Data for SnSiO4 (Cmmm): band gap against strain along [001] under uniaxial stress

Sought: the strain along [001] under uniaxial stress that gives SnSiO4 (Cmmm) a band gap of 1.811 eV, within 0.005 eV. All runs were made with PBE in VASP. No settings other than -1, -0.5, 0, +0.5 and +1 % were considered in the calculations.

At 0 %, the first run yields 1.786 eV. The result lies below the target. To find the direction, a second run is performed at -0.5 %, which yields 1.810 eV. The target 1.811 eV is thereby reached within the tolerance, and no further runs were made.